# Search over strain along [010] under uniaxial stress for a chosen mean nearest-neighbour distance of SnH5CI3N2 (Amm2)

For SnH5CI3N2 (Amm2), the strain along [010] under uniaxial stress that gives a mean nearest-neighbour distance of 1.6983 Å, within 0.0010 Å, is sought with SevenNet-l3i5 calculations in SevenNet. Available settings for runs: -1.5, 0, +1.5 and +3 %, and none in between.

The first run, at 0 %, gives 1.7114 Å. This is above the target. To find the direction, a second run follows at −1.5 %, giving 1.7200 Å.

Wrong direction. The next run, at +1.5 % on the other side, gives 1.7041 Å. The last two runs, joined by a straight line, point to about +2.6 %. +3 % is the closest available and gives 1.6978 Å. That meets the target of 1.6983 Å within tolerance. The search stops here, after four runs.